Finding the strain along [001] under uniaxial stress that gives a target transverse strain for Sn (diamond)

Target: transverse strain of Sn (diamond) equal to −0.25 % within 0.05 %, varying strain along [001] under uniaxial stress. Method PBE, code Quantum ESPRESSO. Only -1.6, -0.8, +0.8 and +1.6 % can be run, and nothing in between.

At +1.6 % the result is −0.49 %. The last value is too low, and a crystal that is stretched in one direction usually shrinks across it. The next setting is therefore −0.8 %, with a result of 0.29 %.

The last two runs, joined by a straight line, reach the target at roughly +0.86 %. At +0.8 %, the nearest possible setting, the result is −0.26 %. That is within the tolerance of the target, so the search stops here after three runs.